At which biaxial strain in the (001) plane does Ca2In2O5 (Ima2) have a mean nearest-neighbour distance of 2.151 Å? A deviation of up to 0.001 Å is accepted. The search uses PBE calculations run in the unnamed code. Only the settings -1, -0.5, 0, +0.5 and +1 % are available for runs.

The search starts at +1 %. The result is 2.154 Å. The last result was too high. It follows from physics that stretching a crystal usually moves its atoms apart. The search accordingly proceeds to +0.5 %. The run gives 2.149 Å. Between +0.5 % and +1 % there is no further setting. Their results enclose the target of 2.151 Å. Each result is outside the tolerance. The nearest is +0.5 %. It gives 2.149 Å. The target would be reached at about +0.70 % on a straight line.